The search for a given volume per atom among crystals of three elements

The question considered here is which of 13 crystals of three elements reaches a volume per atom of 11.828 Å³ to within 0.700 Å³. Calculations in GPAW with r2SCAN address it, candidate by candidate. Each candidate is listed below together with its mean atomic mass, which is already known.

```
candidate	mean atomic mass (u)
Nb3Al7Ru2 (Fmmm)	56
Al3PN2 (P3m1)	23
MnPtSb (P4_2/mmc)	124
Si2Ge5C5 (Pm)	40
KS3Br (R3m)	43
TiAl6W (P4/mmm)	49
SiGeSn2 (R3m)	85
ZrSnSe4 (Cmmm)	88
Cu2SnTe3 (Cc)	105
TiWN2 (P3m1)	65
BiClF2 (P4/mmm)	71
YSc5N6 (P4/mmm)	33
SiGe2Pb (I-42d)	95
```

As earlier results for crystals of three elements show, those with a higher mean atomic mass mostly have a larger volume per atom as well, and this relationship informs the order in which candidates are examined. The first candidate is Cu2SnTe3, with a volume per atom of 28.642 Å³. Since the result exceeds the target, the next candidate is chosen with a lower mean atomic mass. This is Si2Ge5C5, with a mean atomic mass of 40 u, and its calculation yields 13.228 Å³. Drawing a straight line through the two most recent results, the target corresponds to a mean atomic mass of roughly 34 u. Among the candidates left, YSc5N6, with 33 u, lies closest, and its calculation gives 11.981 Å³. The result matches the target of 11.828 Å³ within the tolerance, so this crystal is identified as the one sought.